**Choosing the biaxial strain in the (001) plane that gives CuGe2N3 (Cmc2_1) a target density**

The density of CuGe2N3 (Cmc2_1) is to be brought to 6.16 g/cm³, within 0.01 g/cm³, by choosing the biaxial strain in the (001) plane. Calculations use PBE in GPAW 26.7.0. Only the settings -2.4, -1.6, -0.8 and 0 % are available for calculation.

The first run, at 0 %, gives 5.95 g/cm³. The last result was too low. The relevant physical fact is that stretching a crystal usually lowers its density. Accordingly, -1.6 % was chosen next. This run gave 6.09 g/cm³. A linear estimate gives about -2.40 %. The nearest setting that can be used is -2.4 %. It gives 6.16 g/cm³. This is within the tolerance. The search is complete.